The runs below search for the share of Si replaced by Ge that gives Si4PbC5 (R3m) a mean nearest-neighbour distance of 1.9142 Å, allowing 0.0050 Å either way. They were done with PET-OMat-S in UPET 0.3.1. Calculations exist at 0, 25, 50, 75 and 100 %. Settings in between were not run.

The first run, at 50 %, gives 1.9615 Å.

The value is above the target, and a single run does not show the direction to take. A second run at 25 % gives 1.9311 Å.

Drawing a straight line through the last two results puts the target near 11 %. The closest setting that can be used is 0 %, and it gives 1.9141 Å.

That lies close enough to the target of 1.9142 Å, so no further runs are needed.